We want to find the thickness of a film with (110) faces at which the electron affinity of LiAlH4 (P-43m) reaches 2.701 eV, within 0.040 eV. We answer this with calculations using r2SCAN in GPAW. The structures used here come from an earlier relaxation with PBEsol. Only the following settings are possible for the runs: 5.7, 8.5, 11.3 and 14.2 Å.

We start at 14.2 Å. The result is 3.148 eV. The search started at one end of the range, and the result was too high. That leaves only the settings on one side. I chose 11.3 Å for the next run. The result was 3.119 eV. The last step went the right way, but not far enough. So we go further, to 8.5 Å. This gives 2.720 eV. That is close enough to the target of 2.701 eV. The search stops here.